Which of 10 crystals of space group Cm has an effective electron mass of 1.0 mₑ, within 0.1 mₑ? The effective electron mass is calculated with PW91 in SIESTA, one candidate at a time.

Earlier calculations give the band gap of each candidate, listed in the table below.

| candidate | band gap (eV) |
|---|---|
| Rb2K2Se3S3 | 0.7 |
| Ga4As3P | 0.4 |
| LuScTa2O8 | 3.6 |
| BaPbSO5 | 3.2 |
| Al2GaInO6 | 2.2 |
| BaPb3S2O10 | 3.3 |
| AlBN2 | 2.3 |
| CdSn3O4 | 0.4 |
| Al3GaO6 | 3.5 |
| Zn3CdO4 | 0.4 |

We can be guided by a trend seen before in crystals of space group Cm: those with a larger band gap mostly have a larger effective electron mass.

We start with BaPb3S2O10. The calculation gives 0.8 mₑ.

Since the value is too low, we look for a larger band gap. LuScTa2O8, at 3.6 eV, gives 1.0 mₑ.

The result fits the target of 1.0 mₑ, so this is the crystal we wanted. In all, the search took two runs.